I had 11 crystals of four elements and wanted one with a minimum direct gap of 2.054 eV, give or take 0.100 eV. Using PBE in VASP, I calculated the minimum direct gap for one candidate after another. I used crystal structures that had already been relaxed with LDA. Each candidate's mean atomic mass was available before the search:

```
candidate,structure,mean atomic mass (u)
MgZn3Pb2Se6,P31m,92
Cs2Al2Br3F3,R3m,62
Sr2HfSnO6,I4/m,57
Na2TaNbO6,P4/mmm,42
Ba2ScTaO6,P4/mmm,60
PbBiClO2,Cmcm,97
NbAlPb2O6,Pmm2,63
MgZnGe2O6,R3,33
MgZn3Cd2Se6,P31m,77
Cs2YAsSe,P-6m2,102
La2ScAlO6,P4/mmm,45
```

For crystals of four elements, earlier results show a clear tendency: a higher mean atomic mass mostly comes with a smaller minimum direct gap. I let this guide the choice. The search opens with Ba2ScTaO6, whose minimum direct gap turns out to be 1.186 eV. Falling short of the target, I turned to a crystal with a lower mean atomic mass, Na2TaNbO6 at 42 u. It gives 2.133 eV. This crystal fits the target of 2.054 eV, and I stopped there after two runs.